# The density of crystals of two elements: locating a crystal with a wanted value

Among 15 crystals of two elements, the one with a density of 9.229 g/cm³ is to be found, to within 0.500 g/cm³. The candidates are calculated one at a time in Quantum ESPRESSO with PW91. Before the search is started, the mean atomic mass is known for every candidate, as shown below.

| candidate | structure | mean atomic mass (u) |
|---|---|---|
| CaBr2 | fluorite | 67 |
| InP | wurtzite | 73 |
| InSb | wurtzite | 118 |
| NbC | NiAs type | 52 |
| IrS2 | Pa-3 | 85 |
| YSb | rock salt | 105 |
| CuPt3 | Pmmm | 162 |
| NbAl3 | I4/mmm | 43 |
| InN | wurtzite | 64 |
| PtSi | P2_13 | 112 |
| PbTe | rock salt | 167 |
| RuSi | CsCl type | 65 |
| GeTe | zinc blende | 100 |
| ScN | rock salt | 29 |
| RuOs | P-6m2 | 146 |

For crystals of two elements, the mean atomic mass and the density have mostly risen together in earlier results: a higher mean atomic mass went with a higher density. The next candidate is chosen on this basis.

First, InN is calculated, and a value of 6.657 g/cm³ is found. The result lies below the target. For this reason IrS2 is taken next, as its mean atomic mass is higher (85 u). A value of 8.955 g/cm³ is obtained. The target, 9.229 g/cm³, is met within the tolerance, so the search ends with this crystal after two runs.